## Finding the biaxial strain in the (001) plane that gives NiPd2PtSi4 (Pm) the strain normal to the plane we want

We now use VASP and PBE to find out at what biaxial strain in the (001) plane the strain normal to the plane of NiPd2PtSi4 (Pm) comes to 0.771 %, allowing a tolerance of 0.200 %. We are limited to a fixed set of settings here, namely -1.5, -0.75, +0.75 and +1.5 %, so no other values can be chosen.

Starting at +0.75 %, we obtain -0.812 %. With the value currently too low, we can use the fact that a crystal that is stretched in a plane usually gets thinner across it. This points us to -0.75 %, which gives 0.833 %. That is close enough to the target of 0.771 %, and we can stop.